The question is which of 11 crystals of space group C2/m has a formation energy of −0.264 eV/atom, within 0.040 eV/atom. I calculate the formation energy for one candidate at a time with PBE+D3(BJ) in GPAW. For each candidate the mean nearest-neighbour distance is available from earlier calculations and is listed here.

| candidate | mean nearest-neighbour distance (Å) |
|---|---|
| Hf2VSe6 | 2.59 |
| NbBiI8 | 2.85 |
| VPt2Te6 | 2.69 |
| GaAuCl4 | 2.44 |
| Zr2HfSe6 | 2.67 |
| YCBr | 2.17 |
| Bi4AsTe4Br | 3.05 |
| BiSbTe2Se | 2.99 |
| W2Se3S | 2.47 |
| InAuBr4 | 2.72 |
| TaCl4 | 2.38 |

In earlier results for crystals of space group C2/m, the ones with a larger mean nearest-neighbour distance have mostly shown a higher formation energy. This guides which candidate I try next.

For the first candidate, GaAuCl4, the result is −0.725 eV/atom. The last value is too low. I continue with InAuBr4, whose mean nearest-neighbour distance of 2.72 Å is larger, and get −0.671 eV/atom. Since the result falls short of the target, I choose BiSbTe2Se, with a larger mean nearest-neighbour distance of 2.99 Å. It yields −0.242 eV/atom. With this crystal the target is met, and I end the search after three runs.